The task is to find, among 14 crystals that contain titanium, one whose elastic constant C11 equals 333 GPa within 20 GPa. Each candidate is calculated in turn with the unnamed plane-wave code at the r2SCAN level.

The formation energy of each candidate is known from earlier calculations and is listed in the following table.

| candidate | formation energy (eV/atom) |
|---|---|
| TiAlW2 (P4/mmm) | 0.04 |
| HfTi2CN2 (P-3m1) | -1.65 |
| TiCo2Sn (Heusler) | -0.39 |
| TiWC (I-4m2) | -0.43 |
| HfTi2NbN4 (P-6m2) | -1.68 |
| TiWC2 (P4/mmm) | -0.55 |
| Ba2TiRuO6 (P4/mmm) | -2.71 |
| TiAl2Cu (P-6m2) | -0.26 |
| Ti3Ru2 (I4/mmm) | -0.70 |
| TiAlAg (P3m1) | -0.04 |
| ZrTi2TaN4 (P4mm) | -1.68 |
| TiMoSi (P3m1) | -0.05 |
| TiTaAlRh (P4mm) | -0.48 |
| TiTaCo6 (P-6m2) | -0.06 |

For crystals that contain titanium, a lower elastic constant C11 has mostly been found together with a higher formation energy in earlier results, and candidates are chosen on this basis.

The first candidate is TiAlAg, and its elastic constant C11 comes out as 186 GPa.

Since the result is too low, a lower formation energy is required. The candidate TiWC2 (-0.55 eV/atom) gives 634 GPa.

A straight line through the last two results puts the target at a formation energy of about -0.21 eV/atom. Of the remaining candidates, TiAl2Cu comes nearest (-0.26 eV/atom) and gives 195 GPa.

A straight line through the last two results puts the target at a formation energy of about -0.35 eV/atom. Of the candidates left, TiCo2Sn comes nearest, at -0.39 eV/atom. It gives 259 GPa.

The value falls short of the target. Next, TiTaAlRh is chosen for its lower formation energy (-0.48 eV/atom), and 342 GPa is obtained.

The crystal looked for is thus identified, its result matching the target of 333 GPa.